# Tuning the mean nearest-neighbour distance of MoSe2 (P6_3/mmc) by varying the biaxial strain in the (0001) plane

The task is to find the biaxial strain in the (0001) plane that gives MoSe2 (P6_3/mmc) a mean nearest-neighbour distance of 2.4944 Å within 0.0010 Å. Each run is an LDA calculation in Quantum ESPRESSO. We can run the calculations at -1.6, -0.8, 0, +0.8 and +1.6 % and at no other setting.

I started at 0 %, which gives 2.5030 Å. So far the value is too high. The next setting follows from the fact that stretching a crystal usually moves its atoms apart, which points to -1.6 %. Its result is 2.4937 Å. The value is acceptably close to 2.4944 Å, so no further runs are needed.